The volume per atom of AuPd5Sn2 (Amm2) as a function of pressure

We look for the pressure at which the volume per atom of AuPd5Sn2 (Amm2) reaches 15.74 Å³, within 0.05 Å³, using PBEsol in GPAW 26.7.0. Runs can only be done at 0, 4, 8 and 12 GPa.

The first run, at 0 GPa, gives 16.11 Å³.

It is known that pressure lowers the volume per atom. As the current value is too high, the search moves to 4 GPa and obtains 15.76 Å³. The search ends at 4 GPa with 15.76 Å³, after two runs.